At which share of O replaced by S does the reflectance at 589 nm of BeO (P4_2/mnm) reach 15.85 %, within 0.08 %? Runs with HSE06+BSE in VASP answer this. The crystal structures were relaxed beforehand with HSE06. Runs are restricted to 0, 25, 87.5 and 100 %, and the search is confined to these settings.

Starting at 100 %, the result is 16.06 %.

The search began at the limit of the available settings, and the result there was too high. With only one direction left open, the next run took 87.5 % and returned 15.87 %.

Since the result is within the tolerance, the search ends.